A value of the share of La replaced by Y is sought for which LaN (rock salt) has a volume per atom of 17.24 Å³, within 0.20 Å³. The volume per atom is calculated with PBEsol using VASP. No settings other than 0, 25, 50, 75 and 100 % are available for runs.

A first calculation is made at 50 %, with the result 16.26 Å³.

The value is below the target, and the direction of change is not yet known, so 25 % is tried next. It gives 17.15 Å³.

The result agrees with the target, 17.24 Å³, to within the tolerance. The search is therefore stopped.